The question is which of 11 crystals that contain niobium has an isotopically pure lattice thermal conductivity at 300 K of 15.6 W/(m K), within 0.7 W/(m K). The isotopically pure lattice thermal conductivity at 300 K was calculated for one candidate at a time, with PBEsol in VASP. The Debye temperature of each candidate is known from earlier calculations and is listed below.

\begin{tabular}{lrr}
\hline
candidate & structure & elastic Debye temperature (K) \\
\hline
NbFeSb & half-Heusler & 406.7 \\
NaNbS2 & P6\_3/mmc & 447.4 \\
LiNbO3 & R3c & 572.9 \\
LiNbO2 & P6\_3/mmc & 679.1 \\
NbCu3Se4 & P-43m & 246.6 \\
NaNbSe2 & P6\_3/mmc & 333.7 \\
LiNbS2 & P6\_3/mmc & 499.0 \\
Ba2Nb2O7 & C2/m & 234.0 \\
NbGaO4 & I-4m2 & 446.9 \\
NbAlO4 & I-4m2 & 576.0 \\
Ca2Nb2O7 & C2/m & 382.7 \\
\hline
\end{tabular}

For crystals that contain niobium, previous results indicate that the Debye temperature and the isotopically pure lattice thermal conductivity at 300 K tend to rise together: where the Debye temperature is higher, the isotopically pure lattice thermal conductivity at 300 K is mostly higher as well. This informs the order of candidates. For the first candidate, NaNbS2, the isotopically pure lattice thermal conductivity at 300 K comes out as 14.1 W/(m K). Since the result is below the target, I chose a crystal with a higher Debye temperature, namely LiNbS2 (499.0 K), which gave 15.5 W/(m K). The target is met by LiNbS2, with 15.5 W/(m K). In total, two runs were needed.